To identify which of 12 crystals that contain iron reaches a density of 6.0 g/cm³, within 0.3 g/cm³, the candidates are calculated in turn with r2SCAN in GPAW 26.7.0. Values of the mean atomic mass are known for all candidates and are summarised below.

| candidate | structure | mean atomic mass (u) |
|---|---|---|
| FePd | CsCl type | 81 |
| NbFeP | half-Heusler | 60 |
| KFeF3 | P4/mmm | 30 |
| CrFeNiPt | Pmm2 | 90 |
| Fe3NiB2 | Cmcm | 41 |
| HfCrFe2 | P4/mmm | 86 |
| Ti6FeTeS | P-6 | 56 |
| FeAg | CsCl type | 82 |
| AlFeO3 | R3c | 26 |
| Fe2Ni | antifluorite | 57 |
| FeRh | CsCl type | 79 |
| FePd3 | Cu3Au type | 94 |

It is known from earlier results for crystals that contain iron that the density is mostly higher when the mean atomic mass is higher. The search is directed accordingly.

A density of 7.0 g/cm³ is obtained for the first candidate, NbFeP. The result exceeds the target, and a candidate with a lower mean atomic mass is therefore chosen, namely Ti6FeTeS (56 u). It yields 5.9 g/cm³. The crystal sought is thus found after two runs.